Goal: a lattice parameter a of 3.69 Å ± 0.01 Å for CoNiRu2Si8 (P4mm), by varying the pressure. Calculations: PET-OMat-S, UPET. Only the settings 0, 3, 6 and 12 GPa are available for runs.

At 0 GPa: 3.79 Å. So far the value is too high, and pressure usually shortens the lattice parameters. This points to 6 GPa, giving 3.74 Å.

The last two runs, joined by a straight line, point to about 12.0 GPa. At 12 GPa, the closest available, the result is 3.69 Å. This is within the tolerance of the target, so the search ends.